Lattice parameter a among crystals with the cubic perovskite structure

Our aim was to find a candidate among 12 crystals with the cubic perovskite structure with a lattice parameter a within 0.07 Å of 5.61 Å. The calculations were done one crystal at a time in Quantum ESPRESSO with PBEsol. The known mean atomic mass values of the candidates are these:

```
candidate,mean atomic mass (u)
SrCrO3,37.52
CsPbBr3,115.96
LaVO3,47.57
CaHfO3,53.31
CsPbCl3,89.29
PbGeO3,65.57
CsPbF3,79.42
LiPbH3,43.43
CsMoF3,57.17
AuHgH3,80.12
LiMnF3,23.77
CaTlBr3,96.83
```

Previous results for crystals with the cubic perovskite structure suggest that the mean atomic mass and the lattice parameter a tend to rise together: a higher mean atomic mass mostly means a larger lattice parameter a. We let this guide our choice.

The first candidate is SrCrO3, and its lattice parameter a comes out as 3.78 Å.

That falls short of the target. Moving to a higher mean atomic mass, we tried CsPbCl3 at 89.29 u, which gives 5.61 Å.

That is close enough, so this is the one.